Finding the strain along [001] under uniaxial stress that gives ScN (rock salt) the wanted volume per atom

The question is at which strain along [001] under uniaxial stress the volume per atom of ScN (rock salt) reaches 11.51 Å³, within 0.01 Å³. We answer it with r2SCAN calculations in the unnamed code. Runs exist for -1, 0, +1 and +2 %. Those are the only settings we can pick from.

Starting at 0 %, the result is 11.38 Å³. The current value is too low. It is known that stretching a crystal usually gives it more volume. Following that, the next setting is +2 %, with a result of 11.51 Å³. So the result falls within the tolerance, and the search is finished after two runs.